From 13 crystals of four elements, a crystal is to be identified whose mean nearest-neighbour distance is 2.71 Å, within 0.03 Å. The mean nearest-neighbour distance is obtained one candidate at a time from PBEsol calculations in Quantum ESPRESSO 7.5.

The candidates are listed below together with their known mean atomic mass.

| candidate | structure | mean atomic mass (u) |
|---|---|---|
| Mg2TaBiN4 | I-4m2 | 62 |
| ZrTiNb2O8 | I4/mmm | 38 |
| TiAl2CoNi2 | Amm2 | 46 |
| AlInSbN | P3m1 | 69 |
| LaCoAsO | P4/nmm | 72 |
| YScInN3 | C2/m | 48 |
| NiRuSiGe | P4mm | 65 |
| CsKSiF6 | F-43m | 35 |
| TiTaAlRu | P4mm | 89 |
| AlGa2In3Sb6 | P31m | 103 |
| La2GaInO6 | R-3 | 56 |
| Ti4Ru2C3N3 | Pm | 39 |
| In2CuAgS4 | P-4m2 | 66 |

Among crystals of four elements, a higher mean atomic mass has in earlier results mostly gone with a larger mean nearest-neighbour distance, and the search is guided accordingly. Starting with La2GaInO6, the calculated mean nearest-neighbour distance is 2.08 Å. The result lies below the target. The next choice is therefore AlGa2In3Sb6, whose mean atomic mass of 103 u is higher. Its result is 2.70 Å. The result matches the target of 2.71 Å within the tolerance, so this crystal is the one looked for, found after two runs.